Films with (110) faces that contain phosphorus screened for a target ionisation energy

This memo describes a search among 9 films with (110) faces that contain phosphorus for a crystal whose ionisation energy is 5.99 eV, within 0.10 eV. Each candidate is calculated in turn with HSE06@PBE in GPAW. Before these calculations, the structures were relaxed with r2SCAN. Previous calculations provide the band gap for all candidates, summarised here.

```
candidate     crystal structure    film  band gap (eV)
GaP(110)            zinc blende  17.5 Å           1.75
LuPO4(110)             I4_1/amd   4.8 Å           6.10
CdSnP2(110)               I-42d   6.3 Å           1.14
AlPO4(110)               C222_1  10.2 Å           7.16
CdGeP2(110)               I-42d   4.0 Å           1.87
ZnSiP2(110)               I-42d   3.8 Å           2.29
Al2AsP(110)              Pmn2_1   3.4 Å           3.47
MgGeP2(110)               I-42d   8.2 Å           1.77
Ga2InP3(110)             Cmc2_1   7.7 Å           2.51
```

Among films with (110) faces that contain phosphorus, a larger band gap has mostly gone together with a higher ionisation energy in earlier results, and the search uses this to choose the next candidate.

The search begins with LuPO4(110). Its ionisation energy is 8.80 eV. That is too high. A candidate with a smaller band gap is needed, so CdGeP2(110) (1.87 eV) comes next and gives 6.03 eV. With this result, the search for a crystal near 5.99 eV is complete.